## Finding the share of Se replaced by Te at which Sn4Se3S5 (R3m) reaches a target formation energy

At what share of Se replaced by Te is the formation energy of Sn4Se3S5 (R3m) -0.325 eV/atom, to within 0.005 eV/atom? We find out with PET-OMat-S calculations in UPET. Runs are possible only at 0, 33.3, 66.7 and 100 %.

The first try uses 0 % and yields -0.366 eV/atom. The first run uses the setting at one end of the range and gives a value that is too low. Only settings on one side remain, so 33.3 % comes next. It gives -0.326 eV/atom. With this result inside the tolerance, the search ends. It takes two runs in all.